**Finding a target formation energy among crystals that contain zirconium**

The task is to find, among 11 crystals that contain zirconium, one with a formation energy of −1.2056 eV/atom, within 0.0800 eV/atom. Candidates are calculated one by one with SevenNet-0+D3(BJ) in SevenNet.

Below is the volume per atom for each candidate, taken from earlier calculations.

<table>
<tr><th>candidate</th><th>structure</th><th>volume per atom (Å³)</th></tr>
<tr><td>ZrHfSe4</td><td>I4_1/a</td><td>23.028</td></tr>
<tr><td>ZrHfSi2O8</td><td>I-4</td><td>9.826</td></tr>
<tr><td>Ba3ZrTi2O9</td><td>P-3m1</td><td>13.579</td></tr>
<tr><td>ZrHf2SnS8</td><td>I-42m</td><td>20.202</td></tr>
<tr><td>BaZrI2O2</td><td>P4mm</td><td>23.996</td></tr>
<tr><td>Zr2HfTiO8</td><td>C222</td><td>13.762</td></tr>
<tr><td>ZrHf3Se8</td><td>P-42m</td><td>22.944</td></tr>
<tr><td>ZrTiCl8</td><td>P2</td><td>25.572</td></tr>
<tr><td>MgZrO3</td><td>R3c</td><td>11.672</td></tr>
<tr><td>SrCaZr2O6</td><td>P4/mmm</td><td>14.383</td></tr>
<tr><td>ZrGeO4</td><td>R-3m</td><td>10.182</td></tr>
</table>

The choice rests on earlier results for crystals that contain zirconium. In these, the volume per atom and the formation energy mostly rise together. The search begins with ZrGeO4, whose formation energy is −2.2696 eV/atom. The result is below the target. So the next pick is ZrHf2SnS8, with a larger volume per atom of 20.202 Å³. It gives −1.2971 eV/atom. Linear estimate from the last two results: a volume per atom of about 21.145 Å³. The nearest remaining candidate is ZrHf3Se8 (22.944 Å³). Result: −1.1961 eV/atom. The result is within the tolerance. The search ends with this crystal.